This search concerned the pressure needed for Si5Ge4C3 (P3m1) to reach a density of 3.99 g/cm³, within 0.01 g/cm³. The density was calculated with r2SCAN+D3(BJ), using VASP. Runs were possible at 0, 2, 4 and 6 GPa and at no intermediate or further settings.

A first run was made at 0 GPa and gave 3.85 g/cm³. The value so far was too low. Since pressure raises the density, the next run used 2 GPa, which gave 3.92 g/cm³. A straight line through the last two runs reached the target at about 4.0 GPa. The nearest available setting was 4 GPa, which gave 3.99 g/cm³. Since this fell within the tolerance, the search stopped after three runs.